# A target ionisation energy among films that contain phosphorus

The aim is to find which of 13 films that contain phosphorus has an ionisation energy of 5.831 eV, within 0.080 eV. The ionisation energy is calculated for one candidate at a time with r2SCAN in VASP 6.6.1.

Earlier calculations provide the band gap of each candidate, as listed below.

```
candidate       crystal structure    film  band gap (eV)
Al3As2P(100)                I-4m2   4.0 Å          2.386
AlIn2SbP2(010)               Imm2   4.3 Å          1.247
GaIn2AsP2(010)                 Cc  18.5 Å          1.318
PdP2(100)                    C2/c   5.9 Å          0.198
Mg3P2(111)                  Pn-3m  10.4 Å          1.752
Al2PN(11-20)                 P3m1   6.9 Å          1.989
BaCd2P2(11-20)              P-3m1   8.9 Å          1.109
In3P2N(11-20)                P3m1   5.9 Å          0.765
In3SbAsP(010)                  Cm   8.9 Å          1.280
AlGa2InP4(010)                 Cm   3.9 Å          2.289
Na3P(10-10)              P6_3/mmc   4.3 Å          0.223
MgGeP2(110)                 I-42d   4.1 Å          1.621
AlInP2(100)                Pmn2_1   8.0 Å          2.246
```

The choice was guided by earlier results for films that contain phosphorus, among which those with a larger band gap mostly also have a higher ionisation energy.

We start with PdP2(100), which gives an ionisation energy of 5.101 eV.

Because this is too low, we move to a larger band gap and calculate In3P2N(11-20), whose band gap is 0.765 eV. This gives 5.193 eV.

Too low, so a crystal with a larger band gap is tried: AlIn2SbP2(010), at 1.247 eV, which gives 4.668 eV.

AlIn2SbP2(010) moves the result away from the target instead of closer, so other factors besides the band gap matter. The search goes on. Since the value is too low, the next candidate is Al2PN(11-20), with a larger band gap of 1.989 eV. Its result is 5.489 eV.

A linear estimate from the last two results points to a band gap of about 2.298 eV. The closest remaining candidate is AlGa2InP4(010), with 2.289 eV, which gives 5.975 eV.

From a straight line through the last two results, the target should lie at a band gap of about 2.200 eV. AlInP2(100), at 2.246 eV, is the nearest of those left and gives 5.889 eV.

This crystal is therefore the one the search was looking for.